In this example we ask at which thickness of a hydrogen-capped film with (111) faces the ionisation energy of C (diamond) reaches 3.35 eV, within 0.04 eV. We answer the question with calculations using PBE in CP2K. It should be kept in mind that runs are possible at 4.1, 8.2, 12.3 and 16.4 Å and at no other settings.

We begin at 12.3 Å and obtain 3.18 eV. The value is below the target, but one run alone does not show which way to move. A second run at 16.4 Å yields 3.10 eV. The last step went the wrong way, so we turn to the other side and try 8.2 Å. This gives 3.34 eV. This is within the tolerance of the target, so the search ends here after three runs.